**Finding the pressure that gives Si (diamond) a chosen volume per atom**

Which pressure gives Si (diamond) a volume per atom of 19.955 Å³, within 0.020 Å³? Runs with PET-MAD-S 1.6 in UPET settle it. The search is limited to 0, 0.5, 1 and 1.5 GPa, as runs at other settings are not possible.

The search starts at 0 GPa, with a result of 20.178 Å³. 0.5 GPa comes next, because pressure lowers the volume per atom and the value so far is too high. It gives 20.063 Å³. A straight line through the last two runs reaches the target at about 0.97 GPa. The nearest available setting is 1 GPa, which gives 19.952 Å³. Close enough to the target. Search finished after three runs.